Our goal is to find, among 15 films with (100) faces, a crystal with an ionisation energy of 5.38 eV, to within 0.10 eV. The ionisation energy is calculated with PBE in VASP 6.6.1, one candidate at a time.

Each candidate's mean nearest-neighbour distance is already known from earlier calculations, and the table collects them:

| candidate | crystal structure | film | mean nearest-neighbour distance (Å) |
|---|---|---|---|
| TiPtSi2(100) | Pmn2_1 | 3.6 Å | 2.404 |
| Al4InSb5(100) | Imm2 | 8.9 Å | 2.702 |
| Ga2O3(100) | – | 12 Å, Ga at the surface | 1.888 |
| LiAgF2(100) | Pmn2_1 | 4.7 Å | 1.950 |
| Al3AsP2(100) | Imm2 | 11.8 Å | 2.376 |
| ZnSiN2(100) | Pna2_1 | 10.6 Å | 1.775 |
| GaIn2N3(100) | Cmc2_1 | 10.4 Å | 2.026 |
| Zn4BeSe5(100) | I-4m2 | 5.9 Å | 2.370 |
| MgCd4TeS4(100) | I-4m2 | 6.4 Å | 2.527 |
| AlGaO3(100) | C2/m | 11.8 Å | 1.862 |
| In3BiP2(100) | – | 7 Å, P at the surface | 2.710 |
| YSc4N5(100) | C2/m | 9.4 Å | 2.107 |
| GaInN2(100) | Pmn2_1 | 8.5 Å | 1.977 |
| Zn5TeSe2S2(100) | I-4m2 | 8.1 Å | 2.395 |
| HgWTeO6(100) | P-42_1m | 10.6 Å | 1.890 |

To choose the next candidate, we lean on earlier results for films with (100) faces, which show that those with a larger mean nearest-neighbour distance mostly have a lower ionisation energy. Starting with In3BiP2(100), the ionisation energy is 4.41 eV. This is below the target. The next crystal is TiPtSi2(100), whose mean nearest-neighbour distance of 2.404 Å is smaller. It gives 3.86 eV. TiPtSi2(100) doesn't follow the rule of thumb, since its result lies further from the target. So there is more to it than the mean nearest-neighbour distance. With the value below the target, LiAgF2(100) is tried next for its smaller mean nearest-neighbour distance of 1.950 Å. The result is 5.90 eV. Linearly, the last two results point to a mean nearest-neighbour distance near 2.066 Å. The closest candidate still open is GaIn2N3(100) at 2.026 Å, which gives 5.16 eV. The linear estimate from the last two results is a mean nearest-neighbour distance of about 2.003 Å. We take GaInN2(100) (1.977 Å), the closest one left, and get 5.43 eV. This is the one, so we stop the search here.